**Looking through crystals that contain aluminium for a given minimum direct gap**

The question is which of 10 crystals that contain aluminium reaches a minimum direct gap of 2.043 eV within 0.100 eV. Each candidate gets its own r2SCAN calculation in VASP.

Earlier calculations give the following formation energy for the candidates:

```
candidate	structure	formation energy (eV/atom)
ZrAl2PbO6	I-42m	-2.8626
Al2PbB2O7	R32	-2.7151
AlGaS3	Cc	-1.0377
AlGa3Ag4S8	C2	-0.7090
Sc3Al3Ga2N8	Pm	-1.4519
Al4GaSb5	R3m	-0.2500
ScAl2GaO6	P-3m1	-3.1386
Al2GaBSb4	Cm	-0.0005
BaZrAl2O6	P2_1/c	-3.3553
TaAl2SbO8	P2	-2.8055
```

In earlier results for crystals that contain aluminium, the formation energy and the minimum direct gap mostly move in opposite directions, with a higher formation energy usually meaning a smaller minimum direct gap. This guides my choice. The first run, on BaZrAl2O6, gives 4.688 eV. The result is too high. Next is Sc3Al3Ga2N8, whose formation energy is higher at -1.4519 eV/atom, and it gives 3.307 eV. To bring the value down I go to a higher formation energy: Al4GaSb5 at -0.2500 eV/atom gives 0.985 eV. Going by a straight line through the last two results, the target lies near a formation energy of -0.7976 eV/atom. The closest remaining candidate is AlGa3Ag4S8, at -0.7090 eV/atom, which gives 1.754 eV. Drawing a straight line through the two most recent results, the target corresponds to a formation energy of roughly -0.8815 eV/atom. Of the candidates left, AlGaS3 (-1.0377 eV/atom) is nearest, and its result is 2.785 eV. The search did not reach 2.043 eV. Based on what I have computed and on the rule behind the search, the formation energy should be somewhere between -1.0377 eV/atom and -0.7090 eV/atom. None of the untested candidates lies in that range. My closest result is 1.754 eV, which I obtained for AlGa3Ag4S8.